For 10 point defects in crystals that contain aluminium, the maximum gap near the Fermi level is computed candidate by candidate with PBE in VASP until one reaches 1.8 eV within 0.1 eV.

From earlier calculations, the candidates have the following distances to the site's neighbours:

| candidate | crystal structure | defect | mean distance to neighbours (Å) |
|---|---|---|---|
| GaAlN2 | R-3m | 7.14% C | 2.0894 |
| NbAlFe2 | Heusler | Ta-doped, cell of 32 atoms | 2.5581 |
| Al2GaInN4 | P3m1 | Y-doped, cell of 32 atoms | 2.1808 |
| Al4InSb5 | R3m | Ge-doped, cell of 30 atoms | 2.5483 |
| Al2GaInP4 | Pm | Hg-doped, cell of 32 atoms | 2.5261 |
| Al3GaS6 | R3 | 16.7% P | 2.5393 |
| Al4InAs2P3 | R3m | C-doped, cell of 30 atoms | 2.0332 |
| AlGa5N6 | P3m1 | C-doped, cell of 36 atoms | 1.9727 |
| RbAlF4 | P4/mbm | Cd-doped, cell of 24 atoms | 2.1790 |
| AlAgO2 | R-3m | Sc-doped, cell of 28 atoms | 2.0987 |

Earlier results for point defects in crystals that contain aluminium show that a larger distance to the site's neighbours mostly accompanies a smaller maximum gap near the Fermi level. This trend guides the choice of candidates.

The first candidate, C-doped Al4InAs2P3, gives a maximum gap near the Fermi level of 1.2 eV. The last value lies below the target. Moving to a smaller distance to the site's neighbours, C-doped AlGa5N6 (1.9727 Å) is calculated, and 1.8 eV is obtained. The crystal therefore matches the target of 1.8 eV within tolerance, after two runs.